# ZnHgO2 (P3m1): steering its band gap with the thickness of a film with (11-20) faces

At which thickness of a film with (11-20) faces does the band gap of ZnHgO2 (P3m1) reach 1.514 eV, to within 0.040 eV? Calculations with PBEsol in ABINIT answer the question. The available runs cover 5, 6.7, 8.3 and 10 Å and nothing in between.

A first run at 10 Å returns 0.679 eV. The search began at one boundary of the settings, where the value proved too low. Moving to the only side left, it tries 6.7 Å and finds 1.229 eV. The direction was right, but the step was too short. A run at 5 Å, further along, yields 1.509 eV. With the target reached within the tolerance, no further runs are needed. In total the search took three runs.